For ScN (rock salt), we seek the share of Sc replaced by Al giving a shear modulus of 155 GPa, with a tolerance of 1 GPa, from PBE calculations carried out in VASP. Calculations are available only at 0, 25, 50, 75 and 100 %.

Starting at 50 %, we obtain 166 GPa. The result lies above the target. To establish the direction, a second run at 0 % is needed, and it gives 155 GPa. This result lies within the tolerance, which ends the search after two runs.